Which of 13 crystals that contain sulfur has a minimum direct gap of 1.0 eV, to within 0.1 eV? The minimum direct gap is calculated for one candidate at a time, with rev-vdW-DF2 in Quantum ESPRESSO 7.5. Before these calculations, all structures were relaxed using PBE.

The following table gives the known mean atomic mass for each candidate.

| candidate | mean atomic mass (u) |
|---|---|
| Mg4TeSeS2 (P3m1) | 46 |
| InPS3 (Immm) | 48 |
| LiPS3 (C2/m) | 27 |
| TiPbS3 (Amm2) | 70 |
| ZnS (P6_3mc) | 49 |
| InAgS2 (I-42d) | 72 |
| Mg3Se2S (P3m1) | 44 |
| AgPS3 (C2/m) | 47 |
| NaPS3 (C2/m) | 30 |
| ZnS (wurtzite) | 49 |
| Ge2TeS (Pm) | 76 |
| KPS3 (C2/m) | 33 |
| Pb2TeS (Pm) | 144 |

To guide the choice, we rely on earlier results for crystals that contain sulfur: where the mean atomic mass is higher, the minimum direct gap is mostly smaller.

The first candidate is AgPS3, whose minimum direct gap comes out at 1.6 eV. Too high. A higher mean atomic mass should help, so InAgS2 is next, with a mean atomic mass of 72 u. It gives 0.2 eV. The value lies below the target, and the next choice is therefore InPS3, with a lower mean atomic mass of 48 u. Its result is 1.6 eV. This is too high, so the next candidate should have a higher mean atomic mass: ZnS (P6_3mc), with 49 u. It gives 1.9 eV. Against expectation, the result for ZnS (P6_3mc) is further from the target. This shows that the mean atomic mass alone does not determine the outcome. We continue the search. Since the value is too high, we try TiPbS3, whose mean atomic mass is higher at 70 u. The result is 1.0 eV. That matches the target of 1.0 eV within the tolerance, and the search is complete after five runs.